# Finding the pressure that gives Ba2SrTi3O9 (Cmmm) a chosen lattice parameter c

The aim is to set the pressure so that Ba2SrTi3O9 (Cmmm) reaches a lattice parameter c of 3.9121 Å, to within 0.0060 Å. Calculations with PBEsol in VASP 6.6.1 are used for this. Runs are only possible at 0, 5, 10 and 20 GPa.

A first calculation at 0 GPa gives 3.9462 Å.

So far the value is too high. Since pressure usually shortens the lattice parameters, the search moves to 10 GPa. The result is 3.8816 Å.

From the last two runs, a linear estimate gives roughly 5.3 GPa. The closest setting we can use is 5 GPa. There the value is 3.9121 Å.

This meets the target of 3.9121 Å. We stop here.